At which biaxial strain in the (11-20) plane does the density of Zn2TeSe (P3m1) reach 5.63 g/cm³, within 0.01 g/cm³? Calculations with PBEsol in GPAW answer this. Runs are possible only at the following settings: -1.5, -1, -0.5 and 0 %.

A first run at −1.5 % yields 5.70 g/cm³. The current value is too high. It is known that stretching a crystal usually lowers its density. The next setting is therefore −1 %, giving 5.66 g/cm³. The last two runs, joined by a straight line, put the target at about −0.62 %. The run at −0.5 %, nearest available, gives 5.63 g/cm³. This is within the tolerance. The search is complete after three runs.